A crystal with the wanted effective hole mass among crystals that contain selenium

Which of 9 crystals that contain selenium reaches an effective hole mass of 0.18 mₑ, within 0.01 mₑ? We compute candidates one by one using PBEsol in ABINIT 10.8.3. The band gaps of the candidates come from earlier calculations and are listed below.

| candidate | band gap (eV) |
|---|---|
| Mg3HgTe3Se (R3m) | 0.8 |
| ZnCdSe2 (R3m) | 0.6 |
| MgZn4Se5 (R3m) | 1.4 |
| Cd2TeSe (Pmn2_1) | 0.3 |
| Mg3ZnSe4 (Cm) | 2.0 |
| CaSe (rock salt) | 1.9 |
| BeSe (zinc blende) | 2.5 |
| Cs3RbSe6 (Cm) | 0.6 |
| MgZn3Se4 (Cm) | 1.4 |

For crystals that contain selenium, earlier results link a larger band gap to a larger effective hole mass in most cases. That guides which candidate comes next.

First candidate: MgZn4Se5. Its effective hole mass comes out at 0.27 mₑ.

The result lies above the target. Next is Mg3HgTe3Se, whose band gap is smaller (0.8 eV), and it yields 0.21 mₑ.

That is too high, so we move to a crystal with a smaller band gap: ZnCdSe2, at 0.6 eV. It gives 0.17 mₑ.

We stop at ZnCdSe2, whose value of 0.17 mₑ meets the target. The search takes three runs.